**Which of the crystals that contain platinum has the wanted density**

Which of 11 crystals that contain platinum has a density of 5.2 g/cm³, within 0.4 g/cm³? We calculate the density for one candidate at a time with PBE in the unnamed code. We already have the mean atomic mass for all candidates. The table lists it.

```
candidate       structure  mean atomic mass (u)
GaIn5Pt3            I-4m2                 136.6
Ni3Pt                C2/m                  92.8
Pt2Si        antifluorite                 139.4
TlPt5Pb            P4/mmm                 198.1
CoPtSi4              R-3m                  61.1
Cs3KPt2C4            P3m1                  87.6
PtSi                I-4m2                 111.6
PdPtSi2            P2_1/m                  89.4
Co3PtSi2Ge2          Amm2                  71.7
Rb2PtF6             P-3m1                  53.3
Ni2Pt2Si3Ge          P4mm                  83.1
```

For crystals that contain platinum, earlier results show that a higher mean atomic mass mostly goes with a higher density. This guides the choice. Co3PtSi2Ge2 is tried first. Its density is 9.2 g/cm³. Since the value is too high, the next candidate has a lower mean atomic mass. That is Rb2PtF6, with 53.3 u. Its result is 5.0 g/cm³. The target was 5.2 g/cm³, and this crystal meets it. We stop after two runs.